The task is to find the biaxial strain in the (001) plane at which Si2GeSnO8 (Pmmm) has a minimum direct gap of 1.831 eV, to within 0.040 eV. I use PBEsol in VASP for the runs. The workflow only runs at a fixed set of settings, so I can choose among 0, +1, +2 and +3 % and no other values.

The first run, at 0 %, gives 2.107 eV.

Because the first run, at the end of the range, gave a value that was too high, I could only move in one direction. I chose +2 % and obtained 1.582 eV.

A straight line through the last two runs reaches the target at about +1.1 %. The nearest available setting is +1 %, which gives 1.843 eV.

This result is close enough to the target of 1.831 eV, and I end the search after three runs.